### Target Young's modulus: a search among crystals that contain tantalum

Goal: find among 10 crystals that contain tantalum one with a Young's modulus of 94.94 GPa within 6.00 GPa. Candidates are calculated one after another using SevenNet-0 in SevenNet.

The volume per atom of each candidate is known from earlier calculations. The table below lists them.

| candidate | structure | volume per atom (Å³) |
|---|---|---|
| TaNbAl2Se8 | C2/m | 22.2 |
| TaNbN | P4/nmm | 13.4 |
| TaCo6Mo | P4/mmm | 11.9 |
| Ta2NbC3 | P-3m1 | 11.3 |
| ScTaO4 | Pc | 11.2 |
| TaCoW2 | F-43m | 15.3 |
| Li2TaNbSe6 | R3 | 22.7 |
| Ta8Nb2Ge5 | C2/m | 18.0 |
| CaTa2SnO7 | Imma | 13.7 |
| Ta3Sb | Pm-3n | 18.6 |

Earlier results for crystals that contain tantalum show a trend. Those with a larger volume per atom mostly have a lower Young's modulus. This guides the choice of the next candidate.

Candidate 1 is ScTaO4. The calculated Young's modulus is 195.04 GPa.

The result is above the target. TaCoW2 has a larger volume per atom (15.3 Å³) and is tried next. It gives 116.96 GPa.

The value is too high, so the search moves to a larger volume per atom. Ta8Nb2Ge5 has 18.0 Å³, and its result is 96.29 GPa.

This crystal fits. The search is complete after three runs.